Searching crystals that contain indium for a target band gap

In this example we had 12 crystals that contain indium and wanted to find one with a band gap of 2.53 eV, within 0.09 eV. We calculated the band gap with LDA in GPAW, one candidate at a time. All structures had been relaxed with PBEsol before we ran the calculations described here. For every candidate, the mean atomic mass was known in advance. It is given in the table below.

```
candidate           mean atomic mass (u)
Al2GaInO6 (Cm)                        33
Al3Ga2InAs6 (P3m1)                    65
Ga2In2As3P (Fmm2)                     78
Ga3InB2N6 (P3m1)                      36
Al4In2PN5 (P3m1)                      37
InAu6Sb (Pmm2)                       177
ScInCu2O4 (C2/m)                      44
Al3Ga2InN6 (P3m1)                     35
YGa2InO6 (P-3m1)                      44
In3BP4 (P-43m)                        60
AlGa3In2N6 (Cm)                       46
ScGaIn2O6 (R3)                        44
```

Among crystals that contain indium, a higher mean atomic mass had mostly gone together with a smaller band gap in earlier results. This pattern helped us decide which candidate to try.

1. The search started with Ga2In2As3P. The calculation gave 0.00 eV.
2. We were below the target. Following the rule of thumb, we tried Al3Ga2InN6, whose mean atomic mass of 35 u is lower. The result was 1.24 eV.
3. Too low. We moved to a crystal with a lower mean atomic mass and chose Al2GaInO6, at 33 u. Its result was 2.58 eV.

This was the crystal we had been looking for, so the search stopped here.